The task: find one of 10 crystals that contain arsenic whose elastic constant C44 is 42.07 GPa, within 2.00 GPa. We calculate candidates one by one with PET-OMat-S in UPET.

Earlier work gives us the mean nearest-neighbour distance for all candidates. The table collects them.

```
candidate          mean nearest-neighbour distance (Å)
Ga3InBAs5 (R3m)                                   2.39
Ni2SbAs (P-6m2)                                   2.50
In3As2P (I-4m2)                                   2.64
In2AsP (R-3m)                                     2.80
AlGa5Sb3As3 (R3)                                  2.55
LiAsSe2 (R-3m)                                    2.74
VMnAs2 (P-3m1)                                    2.50
AlFe6AsN2 (I-42m)                                 2.01
In2AsP (I-42d)                                    2.61
Al2InAs2N (I-4m2)                                 2.28
```

The choice follows a trend from earlier results for crystals that contain arsenic: a larger mean nearest-neighbour distance mostly comes with a lower elastic constant C44.

1. The first candidate is Ga3InBAs5. Its elastic constant C44 comes out as 32.19 GPa.
2. The value falls short. We choose Al2InAs2N, whose mean nearest-neighbour distance of 2.28 Å is smaller. The calculation yields 41.95 GPa.

This is within the tolerance of the target, and the search stops after two runs.